### A target ionisation energy sought across sheets that contain iodine

This record addresses the following question: which of 10 sheets that contain iodine has an ionisation energy of 6.2 eV, within 0.1 eV? The ionisation energy is calculated for one candidate at a time with r2SCAN+D3(BJ) in GPAW. The band gap of each candidate is known from earlier calculations and is listed below.

```
candidate          form  band gap (eV)
CdI2           4 layers            2.8
LiAuI4     single layer            1.1
CuI            2 layers            2.3
Mg4I5Br3   single layer            4.4
Mg3ICl5    single layer            5.9
SbI3           2 layers            2.4
ZnI2       single layer            3.3
Cd2I3Cl        3 layers            2.5
MgZnI4     single layer            2.5
GeI2       single layer            2.4
```

The search draws on a tendency seen in earlier results for sheets that contain iodine, where those with a larger band gap mostly also have a higher ionisation energy.

1. Calculated first, Cd2I3Cl has an ionisation energy of 6.6 eV.
2. The value is above the target. Next comes a crystal with a smaller band gap: CuI, at 2.3 eV. Its result is 4.8 eV.
3. This result is too low. A crystal with a larger band gap is therefore next. This is SbI3, with a band gap of 2.4 eV. It gives 6.3 eV.

As the result falls within the tolerance, this crystal is the one the search was for.